Runs with SevenNet-l3i5 in SevenNet are made on 9 crystals that contain magnesium, one candidate at a time, to find one with a mean nearest-neighbour distance of 3.2671 Å to within 0.0400 Å.

Each candidate's mean atomic mass is already on hand and is given in the table below.

| candidate | structure | mean atomic mass (u) |
|---|---|---|
| MgZnSi2O6 | C2/c | 24.18 |
| Mg2ZrTiO6 | Amm2 | 28.37 |
| YMg | CsCl type | 56.61 |
| Mg2HgO3 | Immm | 49.53 |
| MgRuP2 | R3m | 46.83 |
| Mg3CdS4 | P-6m2 | 39.20 |
| BaMgC2O6 | R-3m | 28.17 |
| MgZnSiO4 | I2_12_12_1 | 25.97 |
| Na4Mg2SeS3 | Fmm2 | 31.57 |

The choice is steered by earlier results for crystals that contain magnesium, in which mean atomic mass and mean nearest-neighbour distance mostly rise together, a higher mean atomic mass going with a larger mean nearest-neighbour distance. We begin with Mg2ZrTiO6. Its mean nearest-neighbour distance is calculated as 1.9377 Å. Too low. Moving to a higher mean atomic mass, we try YMg (56.61 u), which gives 3.2939 Å. That is the one. Two runs in all.